### Search over pressure for a chosen band gap of Li16Sb2N8O (R-3)

I looked for the pressure that gives Li16Sb2N8O (R-3) a band gap of 2.77 eV, allowing 0.02 eV either way. The calculations use PBE+D3 in CP2K. The geometries come from an earlier relaxation with PBE. The available runs cover 0, 3, 6 and 9 GPa and nothing in between.

The first run, at 0 GPa, gives 2.61 eV.

My first run used a setting at one end of the available range, and the value came out too low. That left only the settings on one side. I ran 6 GPa next, and it gave 2.92 eV.

From a straight line through the last two runs I expect the target near 3.1 GPa, so I go to 3 GPa, the closest available. The result is 2.77 eV.

This result meets the target within the tolerance, and three runs were enough.

All runs described above are listed below in the order I made them.

| pressure (GPa) | band gap (eV) |
|---|---|
| 0 | 2.61 |
| 6 | 2.92 |
| 3 | 2.77 |